Using HSE06@PBE in GPAW, calculate the band gap of 13 crystals of three elements one by one until one comes to 2.590 eV within 0.200 eV. These calculations use geometries relaxed earlier with PBE.

Known mean atomic mass for all candidates:

| candidate | mean atomic mass (u) |
|---|---|
| LiTaO3 (Cmcm) | 47 |
| CdPbSe2 (P3m1) | 119 |
| ZrHf3O8 (P-4m2) | 63 |
| La3NbO7 (Cmmm) | 57 |
| Ca4Sb2O (I4/mmm) | 60 |
| Rb4SeS (P4/mmm) | 75 |
| Al6As5P (P3m1) | 47 |
| B3PN2 (Cmc2_1) | 15 |
| Pb2SeS (Fd-3m) | 131 |
| Cd3SeS2 (P3m1) | 80 |
| Na2SO4 (Fddd) | 20 |
| HfSiO4 (P-42_1m) | 45 |
| NaNbO3 (Cmcm) | 33 |

Earlier results for crystals of three elements show that those with a higher mean atomic mass mostly have a smaller band gap. Used this to choose the next candidate.

Started with LiTaO3. Its band gap comes out at 5.527 eV.

Too high, so next a crystal with a higher mean atomic mass: Cd3SeS2 (mean atomic mass 80 u), which gives 1.453 eV.

The last two results, joined by a straight line, meet the target at a mean atomic mass of about 71 u. Of the remaining crystals, Rb4SeS (75 u) is closest. It gives 2.705 eV.

Match found: this is the crystal that was looked for. Search closed.